Which of the crystals of space group F-43m that contain copper has the wanted density of states near the Fermi level?

Using r2SCAN in VASP, we calculate the density of states near the Fermi level of 14 crystals of space group F-43m that contain copper one at a time until one reaches 0.301 states/eV per atom, within 0.010 states/eV per atom.

Previous calculations supply the mean nearest-neighbour distance for all candidates, which the table shows.

```
candidate  mean nearest-neighbour distance (Å)
Ni2CuSn                                  2.569
InCu2Ag                                  2.720
Cu2AgSb                                  2.784
NiCuAgSn                                 2.696
AlCu2Ag                                  2.608
TaAlCuPt                                 2.690
Cu2AuSn                                  2.749
Cu2AuSb                                  2.789
NbNiCu2                                  2.556
CuAgPdBi                                 2.860
Li2InCu                                  2.718
InNi2Cu                                  2.567
AlCuAgPd                                 2.648
InCuAgAu                                 2.803
```

For crystals of space group F-43m that contain copper, earlier results link a larger mean nearest-neighbour distance to a lower density of states near the Fermi level in most cases. We let this steer the search. We start with TaAlCuPt, whose density of states near the Fermi level comes out at 0.450 states/eV per atom. Since the value lies above the target, we move to a larger mean nearest-neighbour distance and take Cu2AgSb, at 2.784 Å. It yields 0.282 states/eV per atom. The result falls short, so we pick Cu2AuSn, whose mean nearest-neighbour distance is smaller at 2.749 Å. We obtain 0.220 states/eV per atom. The value for Cu2AuSn departs from the target, against expectation. We keep in mind that the mean nearest-neighbour distance is only a guide, and go on. We need a higher value, so we choose NiCuAgSn, with a smaller mean nearest-neighbour distance of 2.696 Å. Its result is 0.374 states/eV per atom. We fit a straight line to the last two results and read off a mean nearest-neighbour distance of about 2.721 Å. Next is InCu2Ag, whose mean nearest-neighbour distance of 2.720 Å is closest. It gives 0.257 states/eV per atom. A straight line through the last two results puts the target at a mean nearest-neighbour distance of about 2.711 Å. Of the candidates left, Li2InCu comes nearest (2.718 Å), and it gives 0.307 states/eV per atom. This crystal meets the requirement, and we end the search.